### Screening crystals with the cubic perovskite structure for a target minimum direct gap

Among 10 crystals with the cubic perovskite structure, one was sought whose minimum direct gap came to 5.16 eV, to within 0.20 eV. The candidates were calculated one by one with r2SCAN, using VASP 6.6.1.

Earlier calculations had already given the formation energy for every candidate. These values are collected below.

```
candidate  formation energy (eV/atom)
LaScO3                        -3.6875
NaCdF3                        -2.4798
HfGeO3                        -2.3287
CsZnCl3                       -1.7108
KMgF3                         -3.6096
SiPbO3                        -2.0008
ScBiO3                        -2.2258
TlGeI3                        -0.5607
KCdF3                         -2.6800
CsCdBr3                       -1.5827
```

The selection was guided by earlier results for crystals with the cubic perovskite structure, in which the minimum direct gap was mostly smaller where the formation energy was higher.

Starting with SiPbO3, the calculation gave 3.73 eV. The result fell short of the target, and a candidate with a lower formation energy was chosen, NaCdF3 at -2.4798 eV/atom. This gave 5.24 eV. It was thus the crystal that had been looked for, with a result matching the target of 5.16 eV.